The aim is to find the pressure that brings the lattice parameter a of W2Te3Se (P-3m1) to 3.40 Å, to within 0.01 Å. Calculations use SevenNet-0+D3(BJ) in SevenNet. Only the settings 0, 1, 2 and 4 GPa are available for runs.

A first run at 2 GPa returns 3.43 Å. The value so far is too high. Since pressure usually shortens the lattice parameters, the next run uses 4 GPa, which gives 3.40 Å. This lies within the tolerance of the target, so the search ends after two runs.